## Crystals that contain tantalum: locating a target heat capacity at 300 K

Among 13 crystals that contain tantalum, which has a heat capacity at 300 K of 21.57 J/(K·mol of atoms), within 0.30 J/(K·mol of atoms)? We calculate the heat capacity at 300 K for one candidate after another with PBEsol in Quantum ESPRESSO 7.5. The mean nearest-neighbour distance of each candidate is known from earlier calculations and is listed below.

| candidate | structure | mean nearest-neighbour distance (Å) |
|---|---|---|
| ZrTaC2 | P4/mmm | 2.2675 |
| Ta3Sb | Pm-3n | 2.6970 |
| KTaO3 | cubic perovskite | 2.1586 |
| TaRuWMo | F-43m | 2.7143 |
| Ta2VB6 | R-3m | 1.9529 |
| TaP | WC type | 2.5173 |
| TaGaCu2 | Heusler | 2.6046 |
| TaC | WC type | 2.2556 |
| TaGaNi2 | Heusler | 2.5555 |
| HfTaB4 | Pmmm | 2.0078 |
| TaP | I4_1md | 2.5077 |
| TaAlFe2 | Heusler | 2.5300 |
| TaC | zinc blende | 2.0741 |

In earlier results for crystals that contain tantalum, crystals with a larger mean nearest-neighbour distance mostly have a higher heat capacity at 300 K. This rule, which applies to crystals that contain tantalum, directs the search. We begin with Ta3Sb and obtain 24.51 J/(K·mol of atoms). The result exceeds the target. We therefore choose TaP (I4_1md), whose mean nearest-neighbour distance is smaller (2.5077 Å), and obtain 21.64 J/(K·mol of atoms). The result meets the target of 21.57 J/(K·mol of atoms), so this is the crystal that was looked for.